Which of the films that contain aluminium has the wanted band gap?

This section looks for a crystal among 8 films that contain aluminium whose band gap is 1.65 eV, give or take 0.07 eV. Candidates are calculated one by one with PBE in VASP 6.6.1. For reference, the following table lists the mean nearest-neighbour distance of each candidate, taken from earlier calculations.

| candidate | crystal structure | film | mean nearest-neighbour distance (Å) |
|---|---|---|---|
| Al3As2N(100) | I-4m2 | 7.5 Å | 2.17 |
| Al3Ni2Cu2(001) | C2/m | 17.6 Å | 2.47 |
| ScAlGa2O6(100) | – | 12 Å, Sc at the surface | 1.87 |
| Al3CoNi2(010) | Cmmm | 6.1 Å | 2.46 |
| Al4Ni(10-11) | R-3m | 7.3 Å | 2.51 |
| Al4GaP5(100) | I-4 | 17.4 Å | 2.35 |
| ScAlN2(11-20) | P3m1 | 5.0 Å | 1.90 |
| TiAl2(010) | Cmmm | 12.2 Å | 2.73 |

Earlier results for films that contain aluminium show that those with a larger mean nearest-neighbour distance mostly have a smaller band gap, which helps guide the choice here.

1. Our first calculation, for Al4Ni(10-11), yields 0.00 eV.
2. That is too low, so we turn to a crystal with a smaller mean nearest-neighbour distance: Al3As2N(100), whose mean nearest-neighbour distance is 2.17 Å. It gives 0.47 eV.
3. The value falls short, so we move to ScAlGa2O6(100), with a smaller mean nearest-neighbour distance of 1.87 Å, and obtain 3.30 eV.
4. Too high, so a larger mean nearest-neighbour distance is called for. The next choice is ScAlN2(11-20), at 1.90 Å, and it yields 1.68 eV.

It therefore matches the target of 1.65 eV, and the search is complete.